I want the pressure at which AlBN2 (Pmm2) has a lattice parameter a of 2.7598 Å, to within 0.0010 Å. To find it, I run rev-vdW-DF2 calculations in Quantum ESPRESSO. Runs are only possible at 0, 1, 2 and 4 GPa.

A first run at 0 GPa yields 2.7681 Å. The result is too high. I know that pressure usually shortens the lattice parameters, so the next setting is 2 GPa. It gives 2.7577 Å. With the target between the values at 0 GPa and 2 GPa, I go to 1 GPa and find 2.7628 Å. The target of 2.7598 Å lies between the results for 1 GPa and 2 GPa, which are neighbouring settings, but neither result is within the tolerance. The closest is 2 GPa, with 2.7577 Å. A straight line between the two results reaches the target at about 1.6 GPa.